## A crystal with a set minimum direct gap, sought among crystals of space group P3m1

Among 8 crystals of space group P3m1, we seek one with a minimum direct gap of 3.02 eV (within 0.04 eV). Candidates are calculated singly, with PBE0 in VASP 6.6.1, until one meets this. The geometries were not relaxed with the method used here but beforehand with PBEsol.

The mean atomic mass of each candidate is known already. The values are these:

\begin{tabular}{lr}
\hline
candidate & mean atomic mass (u) \\
\hline
CuInS2 & 60.62 \\
ZnHgO2 & 74.49 \\
TiSiC2 & 24.99 \\
HgCdSe2 & 117.74 \\
CdHgS2 & 94.28 \\
Mg2TeS & 52.07 \\
Si3Ge & 39.22 \\
SiGe5 & 65.21 \\
\hline
\end{tabular}

Within crystals of space group P3m1, earlier calculations suggest that a higher mean atomic mass usually comes with a smaller minimum direct gap. That tendency guides which candidate is tried next.

1. First, CdHgS2 is calculated, giving 1.93 eV.
2. That is too low, so the next candidate is a crystal with a lower mean atomic mass: Mg2TeS, whose mean atomic mass is 52.07 u. It gives 3.04 eV.

This crystal meets the requirement, and the search is complete.